Finding a target density among crystals of space group P-3m1 that contain sulfur

Calculations with rVV10 in the unnamed plane-wave code are used to identify which of 12 crystals of space group P-3m1 that contain sulfur has a density of 3.4 g/cm³, to within 0.1 g/cm³. They are done one candidate at a time. For all candidates, the mean atomic mass is known in advance:

| candidate | mean atomic mass (u) |
|---|---|
| Ta3NbS8 | 74.4 |
| NbPt3S8 | 77.9 |
| Y2S3 | 54.8 |
| ZrHfS4 | 66.3 |
| Sc2Ge2S5 | 43.9 |
| TaSnSe2S2 | 87.0 |
| ReSnSe2S2 | 87.8 |
| HfTiS4 | 59.1 |
| TiMo2Sn2S10 | 53.2 |
| GeSnS4 | 53.3 |
| Al2Ge2S5 | 39.9 |
| Ti3Se2S4 | 47.8 |

For crystals of space group P-3m1 that contain sulfur, earlier results indicate that a higher mean atomic mass mostly goes with a higher density, and the choice of candidates is guided by this.

1. The search opens with TiMo2Sn2S10. Its density is 4.3 g/cm³.
2. Since the value lies above the target, Al2Ge2S5 follows, with its lower mean atomic mass of 39.9 u. It yields 3.4 g/cm³.

After two runs, Al2Ge2S5 is found to have 3.4 g/cm³, which meets the target of 3.4 g/cm³.